# Selecting from crystals that contain vanadium by formation energy

Among 10 crystals that contain vanadium, one with a formation energy of -1.05 eV/atom (tolerance 0.05 eV/atom) is sought. The formation energy is calculated candidate by candidate using PET-MAD-S 1.6 in UPET.

The volume per atom of each candidate, known from earlier calculations, is listed below.

\begin{tabular}{lrr}
\hline
candidate & structure & volume per atom (Å³) \\
\hline
ZrVSi2 & Immm & 15.69 \\
VW2SiGe5 & Cm & 14.52 \\
VWN2 & P-3m1 & 9.39 \\
HfV3N4 & R-3m & 9.42 \\
ScVMo2 & P2/m & 16.18 \\
V3Ag2TeS6 & P-62m & 17.85 \\
Ti2NbVN4 & Cmmm & 9.59 \\
Nb2V2CN3 & Cm & 9.96 \\
Ta2VN3 & P-6m2 & 10.12 \\
VSiGe & I4mm & 13.32 \\
\hline
\end{tabular}

In earlier results for crystals that contain vanadium, those with a larger volume per atom have mostly had a higher formation energy. This trend, which holds for crystals that contain vanadium, is used to guide the choice.

ScVMo2 is tried first and gives 0.10 eV/atom. As the result is too high, the search moves to a smaller volume per atom, choosing Nb2V2CN3 (9.96 Å³). This gives -1.05 eV/atom. This is the crystal that matches -1.05 eV/atom, so the search finishes here.